# Screening crystals that contain vanadium by minimum direct gap

Here we search 14 crystals that contain vanadium for a minimum direct gap of 1.178 eV, to within 0.100 eV. Each candidate is calculated in turn with PBEsol, using VASP 6.6.1. From previous calculations, the mean nearest-neighbour distance of every candidate is known. The table lists them.

| candidate | structure | mean nearest-neighbour distance (Å) |
|---|---|---|
| VPb2BiO6 | Amm2 | 1.99 |
| Y2VPO8 | I-4m2 | 1.74 |
| Ca2VN3 | C2/c | 1.99 |
| Li4TaV2BiO12 | R3 | 1.87 |
| K2TaVO6 | Fm-3m | 2.07 |
| V2ZnCdS7 | C2 | 2.18 |
| Li2TaVSe6 | R3 | 2.43 |
| V2O5 | C2/m | 1.70 |
| VBi2SbO8 | I-4 | 1.92 |
| Ta3VS10 | P-4 | 2.21 |
| Na3VTe4 | P-43m | 2.72 |
| Cs2LiVO4 | Cmc2_1 | 2.07 |
| LuVSe4 | I4_1/amd | 2.34 |
| TaVO5 | P2_1/m | 1.80 |

Earlier results for crystals that contain vanadium show that those with a larger mean nearest-neighbour distance mostly have a smaller minimum direct gap, which helps guide the choice. The search opens with Li2TaVSe6, and the result is 0.387 eV. Since the value falls short, we turn to Ta3VS10, with a smaller mean nearest-neighbour distance of 2.21 Å. The result is 0.384 eV. Here the rule of thumb fails: Ta3VS10 lands further from the target. Mean nearest-neighbour distance is clearly only part of the picture. The search continues. Since the value falls short, we turn to VPb2BiO6, with a smaller mean nearest-neighbour distance of 1.99 Å. The result is 1.249 eV. This is the crystal we were looking for, found after three runs.